In this example we ask which of 12 crystals of three elements has a volume per atom of 19.4 Å³, within 0.6 Å³. The volume per atom is calculated for one candidate at a time, using PET-MAD-S 1.6 in UPET.

Before we begin, we collect the known values of mean atomic mass for all candidates in a table.

```
candidate  structure  mean atomic mass (u)
Al4CuRu         Cmmm                  45.4
TiRuGe        P4/nmm                  73.9
Bi4TeSe3        R-3m                 150.1
Al4AsP3        P-4m2                  34.5
GeSeS             C2                  61.2
AgSn2As2        R-3m                  99.0
GaAs3N4         P3m1                  43.8
Ge2Se3S           C2                  69.0
ZnSn3Te4      P4/mmm                 116.5
VMoN2           Imm2                  43.7
LaAg3Si2      P6/mmm                  86.4
WSnO5         Pmn2_1                  54.6
```

For crystals of three elements, earlier results suggest a simple rule: where the mean atomic mass is higher, the volume per atom is mostly larger as well. We let this rule guide the search.

A first calculation is made for Al4CuRu. The result is 13.9 Å³. Because this is too low, the next run is for TiRuGe, a crystal with a higher mean atomic mass (73.9 u). It yields 16.1 Å³. A straight line through the last two results places the target at a mean atomic mass of about 116.6 u. Of the remaining candidates, ZnSn3Te4 comes nearest, with 116.5 u, and it gives 30.3 Å³. If we draw a straight line through the last two results, we expect the target near a mean atomic mass of 83.8 u. The closest remaining crystal is LaAg3Si2 (86.4 u), which yields 19.7 Å³. This crystal meets the target within the tolerance, which concludes the search.